**Screening films that contain germanium by work function**

Which of 9 films that contain germanium has a work function of 4.86 eV, within 0.02 eV? We calculate the work function one candidate at a time with PBEsol in the unnamed plane-wave code.

The following table collects the mean nearest-neighbour distance of the candidates from earlier calculations.

| candidate | crystal structure | film | mean nearest-neighbour distance (Å) |
|---|---|---|---|
| ZrPtGe2(010) | – | 7 Å, Zr at the surface | 2.61 |
| Ti7Ru14Si5Ge2(110) | – | 15 Å, Ge at the surface | 2.54 |
| WGeSn(100) | C2/m | 4.3 Å | 2.73 |
| Ti2SiGe(010) | C2/m | 5.4 Å | 2.62 |
| Zr2SiGe(100) | Pmn2_1 | 11.5 Å | 2.59 |
| GeC3N4(010) | – | 11 Å, Ge at the surface | 1.49 |
| Si2GeC(11-20) | P3m1 | 8.5 Å | 2.00 |
| ThGe2(100) | Cmmm | 6.0 Å | 2.74 |
| CoGe(100) | – | 11 Å, Co at the surface | 2.34 |

The search relies on earlier results for films that contain germanium, in which a larger mean nearest-neighbour distance mostly comes with a smaller work function. We start with WGeSn(100), which gives 4.48 eV. We are below the target and move to a smaller mean nearest-neighbour distance: Ti7Ru14Si5Ge2(110), at 2.54 Å, yields 4.39 eV. For Ti7Ru14Si5Ge2(110), the value moves the wrong way despite its mean nearest-neighbour distance. So mean nearest-neighbour distance is not the only factor, and the search continues. To bring the value up, we take Si2GeC(11-20), a crystal with a smaller mean nearest-neighbour distance of 2.00 Å. The result is 4.38 eV. Against the rule of thumb, Si2GeC(11-20) takes us further from the target. The mean nearest-neighbour distance is clearly not all that counts, and we go on. We are below the target and move to a smaller mean nearest-neighbour distance: GeC3N4(010), at 1.49 Å, yields 4.87 eV. With this result the crystal matches 4.86 eV, and the search stops after four runs.